Finding the pressure that gives TiTaMoC3 (P3m1) a chosen lattice parameter a

Which pressure yields a lattice parameter a of 3.059 Å (within 0.002 Å) for TiTaMoC3 (P3m1)? We answer with vdW-DF3-opt2 calculations in Quantum ESPRESSO 7.5. Runs are possible at 0, 4, 8, 12 and 16 GPa, and at no other setting.

At 0 GPa, the first calculation yields 3.095 Å. The current result is too high. We use the fact that pressure usually shortens the lattice parameters and choose 4 GPa as the next setting. This run gives 3.082 Å. Through the last two results, a straight line hits the target near 11.1 GPa. At 12 GPa, the nearest setting we can use, we get 3.058 Å. With this run the target 3.059 Å is met within the tolerance. The search is complete after three runs.